This entry looks for an electron affinity of 1.6 eV, to within 0.1 eV, among 11 sheets that contain silicon, calculating one candidate at a time with PBEsol in VASP. Previous calculations give these mean nearest-neighbour distances for the candidates.

| candidate | mean nearest-neighbour distance (Å) |
|---|---|
| Zn3SiPb2Cl18 | 2.3859 |
| Hg3SiPb2Cl18 | 2.4676 |
| Si3AsP2 | 2.2868 |
| SiAs | 2.3565 |
| Cd3SiPb2Cl18 | 2.4625 |
| Mg3SiPb2Cl18 | 2.4179 |
| Zn3Si2PbCl18 | 2.3149 |
| InSiTeS2 | 2.3192 |
| Si3As2P | 2.3220 |
| GeSiO3 | 1.8196 |
| Si5C3 | 1.8554 |

Among sheets that contain silicon, a larger mean nearest-neighbour distance has mostly gone with a larger electron affinity in earlier results, so the choice is made with that in mind.

The search starts with Cd3SiPb2Cl18, whose electron affinity comes out at 6.1 eV. The result lies above the target, so the search moves to a smaller mean nearest-neighbour distance. Si5C3, at 1.8554 Å, gives 3.6 eV. Above target, so the next pick is GeSiO3, whose mean nearest-neighbour distance, 1.8196 Å, is smaller. Result: 1.6 eV. That matches the target within tolerance, and the search ends with this crystal.